## Target volume per atom for NbP (I4_1md): search over biaxial strain in the (110) plane

At which biaxial strain in the (110) plane does the volume per atom of NbP (I4_1md) come to 15.06 Å³, within 0.04 Å³? Calculations with PBEsol in VASP 6.6.1 are used to answer this. Calculations are available only at the following settings: -3, -2, -1 and 0 %.

Starting at 0 %, the calculation returns 15.54 Å³. It is known that stretching a crystal usually gives it more volume. As the value was too high, the search moved to -1 %, and the result was 15.30 Å³. Linear estimation from the last two runs places the target near -2.0 %. The closest available setting, -2 %, gives 15.05 Å³. This meets the target within the tolerance. In total, three runs were needed.

The runs described above are given in the table below in chronological order.

| strain (%) | volume per atom (Å³) |
|---|---|
| 0 | 15.54 |
| -1 | 15.30 |
| -2 | 15.05 |